Runs with PBEsol in the unnamed code are used to find the share of Ti replaced by Nb at which Ti3Al5Co4 (Pm) has a mean nearest-neighbour distance of 2.53 Å, to within 0.01 Å. Calculations are available only at the following settings: 0, 33.3, 66.7 and 100 %.

The first setting tried is 100 %, and the value there is 2.59 Å. The first run was made at a setting at one end of the range, and its value was too high, so only settings on one side remain. The next run therefore uses 66.7 %, which gives 2.55 Å. The last step went the right way but not far enough, so the next run is at 0 %. It gives 2.51 Å. A straight line through the last two runs reaches the target at about 33 %. The nearest available setting is 33.3 %, which gives 2.53 Å. As this falls within the tolerance, the search is complete.

The table below lists every run described above, in the order in which it was carried out.

| share replaced (%) | mean nearest-neighbour distance (Å) |
|---|---|
| 100 | 2.59 |
| 66.7 | 2.55 |
| 0 | 2.51 |
| 33.3 | 2.53 |